Finding one of the crystals that contain iron with the wanted net spin moment per atom

Using r2SCAN in VASP 6.6.1, we searched among 12 crystals that contain iron for one whose net spin moment per atom is 1.3 μB, allowing a deviation of 0.1 μB, and calculated the candidates one by one. Structural relaxation had already been carried out with PBE before these values were calculated.

Previous calculations provide the density of states near the Fermi level for all candidates, which are summarised in the table that follows.

```
candidate	structure	DOS within 0.2 eV of the Fermi level (states/eV per atom)
MnFe2Co7	P3m1	0.77
SrFeO2	P4/mmm	0.28
Fe3Co2Ni	P-3m1	1.14
FeTe	NiAs type	0.84
Ba2TaFeO6	P4/mmm	0.14
GdFePt	Imma	0.69
NaNb2FeO6	P4/mmm	0.36
FePdPt	P3m1	0.68
TiFe3O6	R3	0.37
La2TiFeO6	P4/mmm	0.24
TiFeAs	P-62m	0.48
MnFe5Co4	P4/mmm	0.40
```

For crystals that contain iron, previous results indicate that the net spin moment per atom tends to be larger where the density of states near the Fermi level is higher, and the choice of the next candidate followed this trend.

We began with Fe3Co2Ni and obtained a net spin moment per atom of 2.2 μB. With the value above the target, we moved to FeTe, whose density of states near the Fermi level of 0.84 states/eV per atom is lower, and found 1.2 μB. This is the crystal that was sought, so the search ended here after two runs.